The task is to find which of 9 zirconium vacancies has a defect formation energy of 15.95 eV, within 0.10 eV. Single-candidate runs with PET-OMat-S in UPET 0.3.1 are used.

Table: outward shift of the neighbours of the candidates, from earlier calculations.

```
candidate  crystal structure                                              defect  mean outward shift of neighbours (Å)
ZrTi3Si4              Cmc2_1                        Zr vacancy, cell of 31 atoms                                 -0.13
Zr5C2N3                 R-3m          Zr vacancy (site 3 of 3), cell of 39 atoms                                  0.11
ZrHfTi2N4               Pmmm                        Zr vacancy, cell of 31 atoms                                  0.00
ZrAl3                 I4/mmm                        Zr vacancy, cell of 31 atoms                                 -0.06
Zr3NbC2N2               R-3m  Zr vacancy (next to 3 C and 3 N), cell of 31 atoms                                  0.08
Zr2AlC              P6_3/mmc                        Zr vacancy, cell of 31 atoms                                  0.14
ScZrCu2               P4/mmm                        Zr vacancy, cell of 31 atoms                                 -0.01
Zr3HfO8                I-42m          Zr vacancy (site 1 of 2), cell of 23 atoms                                  0.17
ZrTi3C3N                 R3m                        Zr vacancy, cell of 31 atoms                                  0.08
```

The selection uses a trend seen in earlier results for zirconium vacancies: a larger outward shift of the neighbours mostly comes with a higher defect formation energy.

1. The search begins with the Zr vacancy in Zr3NbC2N2, for which the calculated defect formation energy is 4.56 eV.
2. The result is too low. The Zr vacancy in Zr3HfO8, with a larger outward shift of the neighbours of 0.17 Å, follows and gives 16.02 eV.

This is within the tolerance of the target, so this crystal is the one sought.